## Candidates from crystals of space group P-6m2 that contain selenium for a given density of states near the Fermi level

Question: which of 10 crystals of space group P-6m2 that contain selenium has a density of states near the Fermi level of 0.173 states/eV per atom, within 0.020 states/eV per atom? The density of states near the Fermi level is calculated for one candidate at a time, with r2SCAN+rVV10 in VASP. Structures used here were first relaxed at the PBE+D3(BJ) level. The mean atomic mass, already known, is listed for each candidate:

| candidate | mean atomic mass (u) |
|---|---|
| NbWSe2S2 | 83.1 |
| TiMoSe2S2 | 61.0 |
| TiReSe2S2 | 76.0 |
| ZrReSe4 | 98.9 |
| NbBiSe4 | 103.0 |
| ReTeSe | 130.9 |
| PtSeS | 102.0 |
| TaReSe4 | 113.8 |
| TaWSe4 | 113.4 |
| ReSnSe4 | 103.5 |

Choice of candidate uses a trend from earlier results: among crystals of space group P-6m2 that contain selenium, those with a higher mean atomic mass mostly have a higher density of states near the Fermi level.

Beginning with PtSeS gives 0.548 states/eV per atom.

The result is above target. Next comes TiMoSe2S2, whose mean atomic mass is lower at 61.0 u, and it gives 0.110 states/eV per atom.

To bring the value up, TiReSe2S2 is chosen (mean atomic mass 76.0 u, higher). Result: 0.524 states/eV per atom.

Stopping here. Between 61.0 u and 76.0 u is where the mean atomic mass of the wanted crystal should be, judging by the results and the search rule, yet every remaining candidate falls outside that range. TiMoSe2S2 came closest, with 0.110 states/eV per atom. The target was 0.173 states/eV per atom.